Which of 13 crystals that contain aluminium has a shear modulus of 40 GPa, within 3 GPa? I calculate the shear modulus with PET-OMat-S in UPET, one candidate at a time. The table gives the formation energy of each candidate, taken from earlier calculations.

| candidate | structure | formation energy (eV/atom) |
|---|---|---|
| Al6Sn | C2/m | 0.079 |
| AlFe3 | Fm-3m | -0.185 |
| Al6SbP5 | P3m1 | -0.503 |
| Y2Al4GaInN8 | C2/m | -0.882 |
| AlGa3InSb5 | Pm | -0.123 |
| Sc2AlN3 | Cmc2_1 | -1.645 |
| AlWN2 | P-3m1 | -0.675 |
| Al4AsP2N | Pm | -0.563 |
| Al2NiRu | Heusler | -0.679 |
| Al2In2CoAu | R-3m | -0.226 |
| AlNi6Pt | P4/mmm | -0.237 |
| AlGaS3 | Cc | -0.864 |
| ScAl | CsCl type | -0.449 |

In earlier results for crystals that contain aluminium, the shear modulus mostly went down when the formation energy went up. This guides the search. For AlWN2, the first candidate, the shear modulus comes out as 199 GPa. Too high, so I move to a higher formation energy and pick Al6Sn (0.079 eV/atom). The result is 13 GPa. Linear estimate from the last two runs: a formation energy of about -0.030 eV/atom. Of those left, AlGa3InSb5 (-0.123 eV/atom) is nearest and gives 25 GPa. A straight line through the last two results puts the target at a formation energy of about -0.376 eV/atom. Of the candidates left, ScAl comes nearest, with -0.449 eV/atom, and it gives 39 GPa. So the answer is ScAl, with 39 GPa, reached after four runs.